**Searching crystals of space group R3 for a wanted band gap**

Our aim was to find a candidate among 15 crystals of space group R3 with a band gap within 0.1 eV of 3.3 eV. The calculations were done one crystal at a time in GPAW with PBE.

The table below lists the mean atomic mass of each candidate, which we already know.

```
candidate	mean atomic mass (u)
Al2Te3	87
FeRuBi2O6	67
NaLiNbVS6	37
MgCdGe2O6	38
ScRuBi2O6	66
Ag3SI	97
Al4Ni3Pt	60
Li4TaNb3O12	34
Na3TaH6O7	22
VAl2BiO6	41
Fe3TeO6	39
TiFe2PbO6	46
HfFe2PbO6	59
ScAlGa2Se6	69
LuAl2BiO6	53
```

Our choice was guided by earlier results for crystals of space group R3, where those with a higher mean atomic mass mostly have a smaller band gap. For Al4Ni3Pt, our first candidate, we get a band gap of 0.0 eV. Since this is too low, the next candidate should have a lower mean atomic mass. We chose Na3TaH6O7 (22 u) and got 4.3 eV. Following a straight line through the last two points, the target should be at a mean atomic mass of roughly 31 u. Li4TaNb3O12 (34 u) is the closest remaining candidate, and it gives 3.3 eV. So this is the crystal we were looking for.